Crystals of space group Pmn2_1 that contain selenium: looking for a given volume per atom

This search goes through 10 crystals of space group Pmn2_1 that contain selenium to find one with a volume per atom of 21.2 Å³ within 0.4 Å³. Candidates are calculated one by one using PET-OMat-S+D3(BJ) in UPET.

The table below lists the mean atomic mass of each candidate, which is already known.

| candidate | mean atomic mass (u) |
|---|---|
| Hg2SeS | 128.05 |
| WSe2 | 113.93 |
| BiSbSe2I2 | 123.75 |
| Ca2SeSO6 | 28.72 |
| W2SeS3 | 90.47 |
| W2Se3S | 106.11 |
| Sn2SeS3 | 68.76 |
| W2TeSe3 | 122.03 |
| WMoTeSe3 | 107.38 |
| WMoSe3S | 91.46 |

The choice is guided by what earlier results show for crystals of space group Pmn2_1 that contain selenium: where the mean atomic mass is higher, the volume per atom is mostly larger as well.

The first candidate is WMoSe3S, and its volume per atom comes out as 19.3 Å³. To bring the result up, we choose W2Se3S, whose mean atomic mass of 106.11 u is higher. Its result is 19.4 Å³. We are below the target. The next crystal, WSe2, has a higher mean atomic mass (113.93 u) and gives 20.4 Å³. Drawing a straight line through the last two points, we expect the target near a mean atomic mass of 120.19 u. We pick W2TeSe3 (122.03 u), the nearest remaining, and get 21.3 Å³. With this result, the crystal we were after has been found.